## Adjustment of strain along [100] under uniaxial stress to reach the required uniaxial stress of Ti4Nb4Si5Ge3 (Pm)

For Ti4Nb4Si5Ge3 (Pm), the strain along [100] under uniaxial stress was sought at which the uniaxial stress equalled 1.22 GPa to within 0.10 GPa. All runs used PBEsol in VASP. Runs were restricted to -1.5, -0.75, +0.75 and +1.5 %.

The search started at +0.75 %, which gave 0.57 GPa. It was known that more stretching needs more tensile stress. As the current value was too low, the search moved to +1.5 %, which gave 1.17 GPa. The result met the target of 1.22 GPa within the tolerance, so no further runs were made.